We want to find the share of In replaced by B at which InAlN2 (Cm) has a lattice parameter b of 8.9969 Å, give or take 0.0700 Å. The runs use PBEsol in VASP 6.6.1. The choice is limited to 0, 33.3, 66.7 and 100 %. Runs at other settings are not possible.

We start at 0 % and obtain 9.9317 Å.
Because the first run already sat at the end of the range and came out too high, every remaining setting lies on one side of it. We therefore continued with 66.7 % and obtained 9.0284 Å.
This is within the tolerance, so the search ends here.